# Picking a candidate from crystals of space group R3 by volume per atom

The question is which of 10 crystals of space group R3 has a volume per atom of 12.289 Å³, within 0.500 Å³. We calculate the volume per atom one candidate at a time with optB88-vdW in SIESTA.

Here is the known mean atomic mass for every candidate.

| candidate | mean atomic mass (u) |
|---|---|
| TiFeCl6 | 39.6 |
| ScIn3O6 | 48.5 |
| TiZn2GeO6 | 34.7 |
| LuAlGa2O6 | 43.7 |
| LuAlGa2Se6 | 81.5 |
| Li2TaNbO6 | 38.4 |
| LaScIn2O6 | 51.0 |
| Ni2Bi2Se3S3 | 86.8 |
| Pd4Bi4TeSe3 | 135.5 |
| Zn6Se5S | 68.3 |

For crystals of space group R3, earlier results point to a trend: the mean atomic mass and the volume per atom mostly rise together. So a higher mean atomic mass suggests a larger volume per atom, and we pick accordingly.

For the first candidate, TiZn2GeO6, the volume per atom is 10.246 Å³.

That is too low, so we move to a crystal with a higher mean atomic mass: LuAlGa2O6, at 43.7 u. It gives 10.760 Å³.

A straight line through the last two results puts the target at a mean atomic mass of about 70.5 u. Of the crystals left, Zn6Se5S comes nearest, at 68.3 u, and it gives 23.407 Å³.

From the last two runs, a linear estimate suggests a mean atomic mass near 46.7 u. ScIn3O6 is closest among the rest at 48.5 u, and it comes out at 13.027 Å³.

Summary of where the search ended: after four runs, the results and the guiding rule point to a mean atomic mass between 43.7 u and 48.5 u. None of the candidates we have not yet tried sits in that window. For reference, the nearest value we found was 13.027 Å³, for ScIn3O6.